At which biaxial strain in the (111) plane does the volume per atom of Ba2HfTiO6 (Fm-3m) reach 13.53 Å³, within 0.01 Å³? We answer this with PBEsol calculations in VASP 6.6.1. Only the settings 0, +0.5, +1 and +1.5 % are available for runs.

The search begins at 0 %, with a result of 13.35 Å³. So far the result is too low. It is known that stretching a crystal usually gives it more volume, so +0.5 % is the next setting to try. It gives 13.44 Å³. From a linear estimate the target lies at about +1.00 %. Running at the nearest setting, +1 %, yields 13.53 Å³. This is within the tolerance, so the search ends.